Finding a crystal with a given maximum zone-centre phonon frequency without LO shift among crystals of three elements

Take 9 crystals of three elements. We look for a maximum zone-centre phonon frequency without LO shift of 339.1 cm⁻¹, with a tolerance of 20.0 cm⁻¹. We calculate one crystal after another with PBEsol in VASP.

We do know the mean atomic mass of every candidate. The table lists it:

| candidate | structure | mean atomic mass (u) |
|---|---|---|
| In2Cu2Au | P3m1 | 110.7 |
| In3BN4 | Pm | 51.4 |
| ZrTiO4 | P2/c | 33.8 |
| K4CdP2 | R-3m | 47.2 |
| KSbF6 | Fm-3m | 34.4 |
| Zr2HfN3 | I4/mmm | 67.2 |
| B4BiP3 | Amm2 | 43.1 |
| Ni3Pb2Se2 | R-3m | 106.9 |
| K5NaSe3 | P-62m | 50.6 |

For crystals of three elements, a higher mean atomic mass mostly goes with a lower maximum zone-centre phonon frequency without LO shift. That is what earlier results show. So it guides which candidate we pick.

We calculate K5NaSe3 first and get 241.5 cm⁻¹. The result is too low, so the next mean atomic mass should be lower. B4BiP3 has 43.1 u. It gives 796.8 cm⁻¹. Draw a straight line through the last two results. It puts the target at a mean atomic mass of about 49.3 u. Of the crystals left, K4CdP2 comes nearest, at 47.2 u. It gives 344.4 cm⁻¹. K4CdP2 meets the target. It gives 344.4 cm⁻¹. The search took three runs.